Solution: tuning the band gap of CaWO4 (I4_1/a) through the strain along [001] under uniaxial stress

I search for the strain along [001] under uniaxial stress at which the band gap of CaWO4 (I4_1/a) comes to 5.977 eV, accepting a deviation of 0.007 eV. Each run is a G0W0@PBE calculation in VASP 6.6.1. All structures were first relaxed with r2SCAN, and I used them as they were. For the calculations, I am limited to -3, -1.5, 0, +1.5 and +3 %.

Starting at +3 %, I get 6.119 eV. Starting from the extreme setting gave a value that is too high, so I move inward to +1.5 %. The result is 6.090 eV. A straight line through the last two runs reaches the target at about -4.3 %. The nearest available setting is -3 %, which gives 5.979 eV. This satisfies the tolerance, so no further run is needed.

The following table gathers the runs in sequence, from the first to the last.

```
strain (%),band gap (eV)
3,6.119
1.5,6.090
-3,5.979
```